Our task is to find the share of Sb replaced by As that brings the formation energy of AlGa5Sb6 (C222) to -0.331 eV/atom, within 0.010 eV/atom. Each trial is a calculation with MACE-MPA-0+D3(BJ), run in MACE 0.3.16. The choice is restricted. Runs are possible at 0, 33.3, 66.7, 83.3 and 100 %, and not at values in between.

The search begins at 0 %, and this run gives -0.109 eV/atom. The first setting tried was the outermost one available. The value it produced was too high. Only one direction is left open. The next run uses 66.7 % and returns -0.245 eV/atom. The last step went the right way but not far enough. The next run goes further, to 83.3 %, and gives -0.290 eV/atom. The last two runs define a straight line. It meets the target at about 98 %, so we take the nearest setting, 100 %. The result is -0.338 eV/atom. This meets the target of -0.331 eV/atom within the tolerance. The search took four runs.